The question is which of 16 crystals of space group Imm2 that contain phosphorus reaches a density of 3.01 g/cm³, within 0.10 g/cm³. Candidates are calculated one after another using LDA in CP2K 2026.2. Each candidate is listed with its mean atomic mass, which is already known.

| candidate | mean atomic mass (u) |
|---|---|
| Ga3AsP2 | 57.67 |
| In4BAsP4 | 66.89 |
| Al3SbP2 | 44.11 |
| Al2In3P5 | 55.33 |
| Ga3As2P | 65.00 |
| AlIn2SbP2 | 73.39 |
| AlGa2As2P | 57.87 |
| GaIn2SbP2 | 80.51 |
| Al4GaP5 | 33.25 |
| Ga4InP5 | 54.86 |
| VCrP2 | 41.22 |
| Ga3BiAsP | 87.34 |
| GaIn2P3 | 65.38 |
| Al3BiAsP | 65.97 |
| Al2GaP3 | 36.10 |
| In3BiAsP | 109.89 |

In crystals of space group Imm2 that contain phosphorus, mean atomic mass is a useful guide, since earlier results mostly pair a higher mean atomic mass with a higher density.

1. First candidate: In3BiAsP, with a density of 6.21 g/cm³.
2. Since the value is too high, Al3SbP2 is tried next for its lower mean atomic mass of 44.11 u. It gives 3.26 g/cm³.
3. Following a straight line through the last two results, a mean atomic mass of about 38.54 u should fit. Al2GaP3, with 36.10 u, is the nearest remaining and gives 3.01 g/cm³.

Close enough to 3.01 g/cm³, so this crystal is the one looked for.